Selection among crystals that contain molybdenum by formation energy

Candidates are calculated one after another until one has a formation energy of -0.5645 eV/atom, within 0.0300 eV/atom. The pool holds 9 crystals that contain molybdenum. The method is PBEsol in Quantum ESPRESSO 7.5.

For each candidate, the mean atomic mass is known in advance:

```
candidate  structure  mean atomic mass (u)
CrMo2N3         R-3c                    48
Ta2MoCN2        Amm2                    83
WMo        CsCl type                   140
NiMo3B3         Cmcm                    54
NbCo2Mo         Cmmm                    77
CrMoN2          Pmm2                    44
WMo3N4          Fmm2                    66
Re7Mo3          P3m1                   159
LiMoO3          R-3c                    30
```

Among crystals that contain molybdenum, a higher mean atomic mass mostly goes with a higher formation energy. This rule comes from earlier results. It is used to pick the next candidate.

The search starts with CrMoN2. The result is -0.6091 eV/atom. A result that is too low calls for a higher mean atomic mass. The candidate NiMo3B3 has 54 u. It yields -0.5528 eV/atom. This crystal meets the target of -0.5645 eV/atom. The search ends here.